Density of ScN (rock salt) as a function of biaxial strain in the (001) plane

The aim is to find the biaxial strain in the (001) plane at which ScN (rock salt) has a density of 4.22 g/cm³ to within 0.01 g/cm³. Each run is a PBEsol calculation in SIESTA. Runs are restricted to 0, +0.8, +1.6 and +2.4 %, with no intermediate settings possible.

The search begins at +0.8 %, with a result of 4.33 g/cm³. Because stretching a crystal usually lowers its density, a value that is too high points to +1.6 % as the next setting. That run gives 4.28 g/cm³. A straight line through the last two runs reaches the target at about +2.56 %. The nearest available setting is +2.4 %, which gives 4.22 g/cm³. That matches the target of 4.22 g/cm³ within the tolerance, and the search stops here.